One candidate at a time, PBE calculations in VASP give the band gap of 14 crystals that contain yttrium, until one reaches 2.9 eV within 0.2 eV. Earlier calculations provide the mean nearest-neighbour distance for the candidates as follows.

| candidate | structure | mean nearest-neighbour distance (Å) |
|---|---|---|
| Y2GeS4 | I-4m2 | 2.71 |
| BaCaYBiO6 | F-43m | 2.30 |
| La2Y2Bi3Sb | Pmm2 | 3.19 |
| Y2Si2O7 | C2/m | 1.76 |
| GdYO3 | P3m1 | 2.30 |
| LaYAl2Si2 | Imm2 | 2.68 |
| YSc4GaIn2N8 | Immm | 2.26 |
| Y2GeTe4 | I-4m2 | 3.05 |
| Y4Sc2GaInN8 | Pm | 2.31 |
| YTe | NiAs type | 3.10 |
| Y2TiMnO6 | P2_1/m | 2.05 |
| LaY2NbO7 | Cmcm | 2.11 |
| YScBN3 | Pm | 1.82 |
| YAlO3 | Imma | 1.97 |

Among crystals that contain yttrium, a larger mean nearest-neighbour distance mostly goes with a smaller band gap, according to earlier results. This guides the choice of candidates.

The search starts with YSc4GaIn2N8, which gives 0.0 eV.

Too low. The next candidate, Y2Si2O7, has a smaller mean nearest-neighbour distance of 1.76 Å and gives 4.9 eV.

Linear estimate from the last two results: a mean nearest-neighbour distance of about 1.96 Å. Nearest candidate left: YAlO3, with 1.97 Å, giving 4.4 eV.

The result is too high, so the next candidate has a larger mean nearest-neighbour distance: LaY2NbO7, with 2.11 Å. It gives 3.0 eV.

The result is close enough to the target, and the search stops at this crystal.